### Searching crystals of space group Im-3m for a chosen elastic constant C11

The task: find, among 8 crystals of space group Im-3m, a crystal whose elastic constant C11 equals 311.7 GPa to within 10.0 GPa. PBEsol calculations in Quantum ESPRESSO handle one candidate at a time.

The table below lists the formation energy for each candidate, taken from earlier calculations.

<table>
<tr><th>candidate</th><th>formation energy (eV/atom)</th></tr>
<tr><td>Al3Ni4Pt</td><td>-0.5636</td></tr>
<tr><td>Nb7Au</td><td>-0.0667</td></tr>
<tr><td>NbAu7</td><td>0.1716</td></tr>
<tr><td>Al3Ni4Sn</td><td>-0.4720</td></tr>
<tr><td>TaW7</td><td>-0.0550</td></tr>
<tr><td>Cs3RbCl4</td><td>-1.9966</td></tr>
<tr><td>Ta7W</td><td>-0.0117</td></tr>
<tr><td>Cs3RbI4</td><td>-1.6886</td></tr>
</table>

For crystals of space group Im-3m, earlier results link a higher formation energy mostly to a higher elastic constant C11. We pick candidates with this in mind.

1. The search begins with Nb7Au and obtains 289.2 GPa.
2. The result falls short of the target. Next comes Ta7W, whose formation energy is higher at -0.0117 eV/atom, and it yields 307.3 GPa.

That matches the target 311.7 GPa within the tolerance, and the search stops at this crystal after two runs.